## Target elastic constant C12 among crystals of the Cu3Au type

Task: find which of 10 crystals of the Cu3Au type has an elastic constant C12 of 20 GPa, within 4 GPa. The elastic constant C12 is calculated for one candidate at a time with PET-MAD-S 1.6 in UPET.

From earlier calculations, the candidates have the following values of mean nearest-neighbour distance:

```
candidate  mean nearest-neighbour distance (Å)
NaCd3                                     3.18
SrBi3                                     3.57
TaAg3                                     2.90
ZrZn3                                     2.85
Al3Ag                                     2.83
Cd3Pd                                     2.98
BaIn3                                     3.53
TaRu3                                     2.74
La3Mg                                     3.60
InCu3                                     2.69
```

In earlier results on crystals of the Cu3Au type, mean nearest-neighbour distances and elastic constants C12 mostly move in opposite directions, a larger mean nearest-neighbour distance going with a lower elastic constant C12. The search relies on this.

First, Al3Ag is calculated. Its elastic constant C12 is 68 GPa. The result lies above the target, so the search moves to a larger mean nearest-neighbour distance. NaCd3, at 3.18 Å, gives 27 GPa. Too high. A candidate with a larger mean nearest-neighbour distance is next, BaIn3 (3.53 Å), which gives 21 GPa. This is the crystal being looked for. The search ends after three runs.